At which biaxial strain in the (111) plane does the density of Sn4Se3S (Pm-3m) come to 5.509 g/cm³, within 0.010 g/cm³? We answer this with PBE calculations in the unnamed code. Calculations are available only at 0, +1.2, +2.4 and +3.6 %.

A first run at +1.2 % returns 5.635 g/cm³.

The value so far is too high. Since stretching a crystal usually lowers its density, the next run used +3.6 %, which gave 5.505 g/cm³. This value falls within the tolerance, and no further runs are needed.